This entry searches 14 crystals of space group P-3m1 for one with an effective electron mass of 0.53 mₑ, within 0.02 mₑ. Candidates are calculated one by one with r2SCAN in VASP.

Earlier calculations give the band gap of each candidate:

| candidate | band gap (eV) |
|---|---|
| Hf2GeN4 | 0.80 |
| KNaBr2 | 4.90 |
| Rb2AgI3 | 2.94 |
| LaAl2BiO6 | 2.61 |
| Sc2InN3 | 1.41 |
| Cs3SnPb2I9 | 1.26 |
| CaMg2N2 | 2.76 |
| Cs3SrPb2Cl9 | 3.83 |
| K3NaTe2O8 | 3.27 |
| Sr4Nb2O9 | 3.51 |
| MgHfIn2O6 | 1.92 |
| KTlCl2 | 4.18 |
| YIn5N6 | 0.82 |
| Bi2O3 | 1.48 |

Trend for crystals of space group P-3m1: larger band gap, mostly larger effective electron mass. Used to guide the search. YIn5N6 is calculated first. It gives 0.12 mₑ. Too low, so the search moves to a larger band gap. Cs3SrPb2Cl9 has 3.83 eV and gives 0.52 mₑ. That matches 0.53 mₑ. Search done after two runs.